In this part we want to find which of 10 crystals that contain tin has a band gap of 1.87 eV, within 0.08 eV. The band gap is calculated for one candidate at a time with PW91 in PySCF. For the crystal structures we relied on a previous relaxation done with PBEsol.

Here is the mean atomic mass of each candidate, which is known before the search starts.

| candidate | structure | mean atomic mass (u) |
|---|---|---|
| Rb2SnBr2Cl4 | I4/mmm | 65.7 |
| SnP | I4mm | 74.8 |
| TiNiSn | half-Heusler | 75.1 |
| SiGe2Sn | P3m1 | 73.0 |
| Rb2SnBrCl5 | I4mm | 60.8 |
| GeSn | I-4m2 | 95.7 |
| Rb2SnBr4Cl2 | I4/mmm | 75.6 |
| BaSn2PbO6 | P4/mmm | 67.8 |
| Pt2Sn3 | P6_3/mmc | 149.3 |
| SnSiO4 | Cmmm | 35.1 |

Earlier results for crystals that contain tin show that those with a higher mean atomic mass mostly have a smaller band gap. We used this to guide which candidate to try. First we calculated Pt2Sn3: 0.00 eV. The value is below the target, so we picked GeSn, which has a lower mean atomic mass (95.7 u). Its result is 0.00 eV. This is too low, so next we tried a crystal with a lower mean atomic mass: SnSiO4, whose mean atomic mass is 35.1 u. It gives 2.00 eV. This is higher than we want, so we went to Rb2SnBrCl5, whose mean atomic mass of 60.8 u is higher. We get 2.03 eV. With Rb2SnBrCl5 the value moved the wrong way, even though the rule of thumb said otherwise. The mean atomic mass alone does not settle it, so we went on. To bring the result down, we choose Rb2SnBr2Cl4, whose mean atomic mass is higher at 65.7 u. The calculation gives 1.82 eV. That is close enough, so this is the one.